At which share of In replaced by Ga does AlIn3O6 (R3) attain a band gap of 1.5 eV, within a tolerance of 0.1 eV? Calculations with AM05 in SIESTA 5.4.2 are used to answer this. The set of admissible settings is restricted to 0, 33.3, 66.7 and 100 %.

An initial calculation at 66.7 % yields 2.4 eV. The target has been exceeded. A second point is needed to determine the direction, so a run at 0 % follows, giving 1.5 eV. The deviation from 1.5 eV is within the tolerance. The search is therefore complete after two runs.